### The volume per atom of crystals that contain zirconium and the choice of a candidate

Among 14 crystals that contain zirconium, a crystal is sought whose volume per atom is 12.8 Å³, within 0.3 Å³. Each candidate is calculated in turn with r2SCAN+rVV10, using the unnamed code. The mean atomic mass is already known for each candidate and is listed below.

| candidate | structure | mean atomic mass (u) |
|---|---|---|
| Ca2ZrGeO6 | Amm2 | 34 |
| ZrSi3Ge2C2 | P3m1 | 43 |
| ZrHfTi2O8 | Pmmm | 41 |
| Zr2SiGeO8 | I-4 | 34 |
| Zr2TiSnO8 | I-42m | 40 |
| ZrPtGe2 | P4/nmm | 108 |
| ZrVO4 | Pc | 34 |
| ZrTaNbRu3 | P4mm | 111 |
| ZrHf3O8 | P-1 | 63 |
| ZrTi2Pb3O9 | Pmm2 | 64 |
| Lu2Zr2O7 | Fd-3m | 59 |
| ZrPt | CsCl type | 143 |
| ZrC | zinc blende | 52 |
| ZrNbPb2O6 | Fm-3m | 69 |

Among crystals that contain zirconium, a higher mean atomic mass has in earlier results mostly gone with a larger volume per atom. The search makes use of this.

The first candidate is ZrNbPb2O6, whose volume per atom comes out as 13.8 Å³. The result exceeds the target, so the search turns to a lower mean atomic mass. With ZrC, whose mean atomic mass is 52 u, the value is 16.4 Å³. Contrary to expectation, the result for ZrC moved away from the target. This shows that the mean atomic mass alone is not decisive. The search proceeds. Since the result is too high, Ca2ZrGeO6 is chosen next for its lower mean atomic mass of 34 u. The result is 12.7 Å³. This crystal fulfils the requirement. No further candidates are examined.